Using r2SCAN (shifted to the QSGW gap) in VASP 6.6.1, we search for the pressure that gives Ge3PbTe4 (R3m) an extinction coefficient at 193 nm of 2.210, within 0.010. The settings available for the runs were 0, 1, 2 and 3 GPa, and no others.

The first run, at 0 GPa, gives 1.991. Our first run used the outermost setting there is, and the value it gave is too low. That leaves just one side to explore, so we move on to 2 GPa, which yields 2.088.

The last step went the right way but not far enough, so we go further, to 3 GPa. It gives 2.210. The result is within the tolerance, so the search is complete after three runs in total.

All of the runs described above are gathered in the table that follows, in the order they were made.

| pressure (GPa) | extinction coefficient at 193 nm |
|---|---|
| 0 | 1.991 |
| 2 | 2.088 |
| 3 | 2.210 |